### Search among crystals of three elements for a target maximum zone-centre phonon frequency without LO shift

Which of 13 crystals of three elements has a maximum zone-centre phonon frequency without LO shift of 215.41 cm⁻¹, within 50.00 cm⁻¹? Candidates are run in turn with PBEsol in Quantum ESPRESSO 7.5.

Values of mean atomic mass, available for all candidates, are given in the following table.

```
candidate  structure  mean atomic mass (u)
ZnNiPt2       P4/mmm                 128.6
AlGa3P4         Amm2                  45.0
Ba2CaN2       I4/mmm                  68.6
TiAlCu          P3m1                  46.1
Ga2InN3        I-4m2                  49.4
Al2InN3         Immm                  35.1
YRh3B          Pm-3m                  81.7
Rb2PdC2        P-3m1                  60.3
TiRu6W        P4/mmm                 104.8
ZrTiN2        P4/mmm                  41.8
BaCO3           R-3c                  39.5
KGaO2           R-3m                  35.2
ReTeS          F-43m                 115.3
```

Earlier results for crystals of three elements show that those with a higher mean atomic mass mostly have a lower maximum zone-centre phonon frequency without LO shift. This guides the choice of candidates.

Starting with Rb2PdC2, the calculated maximum zone-centre phonon frequency without LO shift is 1841.14 cm⁻¹. This is too high, so a crystal with a higher mean atomic mass is next: ZnNiPt2, with 128.6 u. It gives 240.06 cm⁻¹. This crystal meets the target, and no further candidates need to be checked.